The biaxial strain in the (001) plane at which LiInO2 (P4/nmm) has the wanted maximum zone-centre phonon frequency without LO shift

The question is which biaxial strain in the (001) plane gives LiInO2 (P4/nmm) a maximum zone-centre phonon frequency without LO shift of 695 cm⁻¹, to within 1 cm⁻¹. I answered it with PBE+D3(BJ) calculations in VASP. Runs are only available at -1.5, -0.75, 0, +0.75 and +1.5 %.

I started at 0 % and got 701 cm⁻¹.

Too high. With one point the direction is unclear, so a second run at +1.5 % gives 695 cm⁻¹. Close enough to 695 cm⁻¹, so that ends the search after two runs.